We now ask at which thickness of a film with (11-20) faces the surface energy of TiWC2 (R-3m) reaches 2.61 J/m², to within 0.01 J/m², and we answer this with calculations using PET-OMat-S in UPET. Here the choice is limited: a run can be performed at 4.6, 6.1, 7.6 and 9.1 Å, and at no other setting.

The first run, at 7.6 Å, gives 2.63 J/m². Since the result is too high and one point does not reveal the direction, we try 4.6 Å next and obtain 2.82 J/m². Having gone the wrong way with the last step, we now run at 9.1 Å, on the other side, and obtain 2.60 J/m². This meets the target of 2.61 J/m² within the tolerance, which brings the search to an end.